Which biaxial strain in its plane gives BiSbSe3 (single layer) an electron affinity of 5.093 eV, to within 0.020 eV? This is determined by calculations with HSEsol in VASP 6.6.1. The structures used here come from an earlier relaxation with PBE. The choice of setting is restricted to 0, +1, +2 and +3 %.

Starting at +2 % gives 5.382 eV. The value is too high, and a single point gives no direction. A second run at 0 % gives 5.094 eV. That meets the target of 5.093 eV. Search complete.